Among 9 crystals of space group P-43m, one is sought whose band gap lies within 0.1 eV of 3.6 eV. Candidates are calculated one after the other, using HSE06 in VASP. The crystal structures had been relaxed with r2SCAN before these calculations. The mean atomic mass of each candidate is already known and listed below.

```
candidate  mean atomic mass (u)
ZnBe3Se4                     51
In4Bi3Sb                    151
In4SbP3                      84
Cd4TeSe3                    102
ZnHg3S4                      99
In4AsP3                      78
B4Sb3P                       55
In4BiP3                      95
MgBe3Te4                     70
```

The choice is guided by earlier results for crystals of space group P-43m. In these, a higher mean atomic mass mostly comes with a smaller band gap.

The first run is for ZnHg3S4. Its band gap is 1.0 eV. The value falls short. Moving to a lower mean atomic mass, the next candidate is ZnBe3Se4 (51 u). It gives 3.6 eV. That is close enough to 3.6 eV. This crystal is the one looked for.